Calculations with MACE 0.3.16 at the MACE-MPA-0 level are employed to determine the share of Ti replaced by Sn at which the lattice parameter b of Na2TiO3 (C2/c) equals 9.65 Å within 0.02 Å. Calculations are available only at 0, 25, 50, 75 and 100 %, so the answer has to be drawn from these settings.

A calculation at 50 % provides the starting value of 9.56 Å. The first value undershoots, and to learn which way to proceed a run at 100 % is added, which gives 9.73 Å.

Linear estimation from the two most recent results places the target near 76 %. The closest setting on offer is 75 %, where the result is 9.65 Å. As this result falls within the tolerance around the target of 9.65 Å, the search stopped at this point.